Which thickness of a film with (11-20) faces gives the electron affinity we want for LaCuO2 (R-3m)

For LaCuO2 (R-3m) we search for the thickness of a film with (11-20) faces that gives an electron affinity of 1.42 eV within 0.01 eV. Each run is an HSE06 calculation in VASP 6.6.1. Before these calculations, all structures had been relaxed with r2SCAN. Calculations can be done at 3.9, 5.8, 7.7 and 9.6 Å, and at no other setting.

Our first setting is 5.8 Å. It gives 1.32 eV. Below target. To learn which way the value moves, we run at 9.6 Å as well and obtain 1.25 eV. The last step went the wrong way, so we go to the other side, to 3.9 Å. It gives 1.42 eV. This is within the tolerance, and the search is complete after three runs.